## The mean nearest-neighbour distance of ZnCd2Te2Se (Imm2) as a function of biaxial strain in the (100) plane

We searched for the biaxial strain in the (100) plane that brought the mean nearest-neighbour distance of ZnCd2Te2Se (Imm2) to 2.685 Å, to within 0.001 Å, using r2SCAN calculations in GPAW. Only a fixed set of settings was available for the simulations: 0, +1, +2 and +3 %.

The initial run was made at 0 % and gave 2.665 Å.

The value so far was too low. Since stretching a crystal usually moves its atoms apart, the next run used +1 %, which gave 2.675 Å.

A linear estimate from the last two runs put the target near +2.0 %, so the run was made at +2 %, the closest setting available. It gave 2.684 Å.

This matched 2.685 Å closely enough, and the search was complete.